Biaxial strain in the (001) plane as a control parameter for the strain normal to the plane of NbC (rock salt)

This section determines which biaxial strain in the (001) plane brings the strain normal to the plane of NbC (rock salt) to -0.4 % within 0.1 %, using r2SCAN in the unnamed plane-wave code. Calculations are available only at -1.6, -0.8, +0.8 and +1.6 %.

Beginning at +1.6 %, the calculation returns -0.7 %. So far the value is too low. It is known that a crystal that is stretched in a plane usually gets thinner across it. The next run accordingly used -0.8 % and obtained 0.4 %. From a linear estimate through the last two points, the target lies at about +0.95 %. The next run therefore uses +0.8 % and gives -0.4 %. This lies within the tolerance, and the search ends after three runs.

The following table summarises every run discussed above, listed in the order of execution.

| strain (%) | normal strain (%) |
|---|---|
| 1.6 | -0.7 |
| -0.8 | 0.4 |
| 0.8 | -0.4 |